Sought is a crystal among 12 films that contain aluminium whose band gap lies within 0.1 eV of 2.3 eV. Calculations use r2SCAN in the unnamed plane-wave code, one candidate after another. Known mean nearest-neighbour distances of the candidates, from earlier calculations, are listed below.

```
candidate,crystal structure,film,mean nearest-neighbour distance (Å)
AlCu(010),C2/m,6.0 Å,2.48
GaAlN2(100),P-4m2,7.9 Å,1.87
AlNi3Ge2(001),–,"9 Å, Al at the surface",2.32
LaAlSi2(11-20),P-3m1,4.2 Å,2.59
ZnAl4As4Se(11-20),R3m,6.0 Å,2.41
Al2SbP(11-20),P3m1,14.3 Å,2.43
ScAl6In2N9(11-20),–,"10 Å, Sc at the surface",1.90
Al4GaAs5(010),Cm,4.0 Å,2.38
Al2CoIr(110),Heusler,8.3 Å,2.48
Y3AlN4(11-20),R-3m,6.7 Å,2.09
AlInBAs3(100),Imm2,7.6 Å,2.30
Zr2AlC(11-20),P6_3/mmc,6.6 Å,2.30
```

Earlier results for films that contain aluminium show that those with a larger mean nearest-neighbour distance mostly have a smaller band gap. This guides the choice of the next candidate.

Starting with Zr2AlC(11-20), the result is 0.0 eV. Too low. Next is GaAlN2(100), chosen for its smaller mean nearest-neighbour distance of 1.87 Å, and it gives 2.3 eV. That matches the target of 2.3 eV, and the search stops after two runs.